Target: a minimum direct gap of 1.712 eV, within 0.090 eV. Candidates: 15 films that contain gallium. Method: PBEsol in VASP 6.6.1, one candidate per run. The table lists the mean nearest-neighbour distance of each candidate, taken from earlier calculations.

```
candidate            crystal structure                     film  mean nearest-neighbour distance (Å)
Ga3As2P(100)                    Pmn2_1                    7.9 Å                               2.3841
Li2AlGaO4(010)                    C2/m                    7.1 Å                               1.8960
Al2Ga3Sb4As(100)                  Imm2                    8.6 Å                               2.5893
GaInS3(10-10)                      R32                    5.5 Å                               2.2969
Ga5In3Sb2N10(11-20)                  –   8 Å, Sb at the surface                               1.9552
GaIn2Sb3(100)                    I-4m2                    9.0 Å                               2.7361
AlGa2InP4(010)                      Cm                    9.8 Å                               2.3571
GaAs(110)                            –  10 Å, As at the surface                               2.4427
Ga2InAs2P(100)                   I-4m2                    4.0 Å                               2.3866
GaIn4Sb3As2(11-20)                 R3m                    8.9 Å                               2.6689
Al2Ga3Sb2As3(11-20)                R3m                    8.3 Å                               2.4858
GaPO4(100)                         I-4                    4.9 Å                               1.5818
Y2Al4Ga3N9(010)                      –   14 Å, Y at the surface                               1.9316
AlGa3As2P2(11-20)                  R3m                    9.8 Å                               2.3741
Al3GaS6(010)                        Cm                    7.2 Å                               2.2329
```

This trend holds for films that contain gallium in earlier results: a larger mean nearest-neighbour distance mostly means a smaller minimum direct gap. It guides the next choice. The search begins with GaInS3(10-10), which gives 1.945 eV. Too high, so a crystal with a larger mean nearest-neighbour distance is tried: Ga2InAs2P(100), at 2.3866 Å, which gives 1.138 eV. Linear estimate: a mean nearest-neighbour distance of about 2.3228 Å. Nearest remaining candidate: AlGa2InP4(010), at 2.3571 Å. Result: 1.683 eV. It meets the target within the tolerance. The search ends after three runs.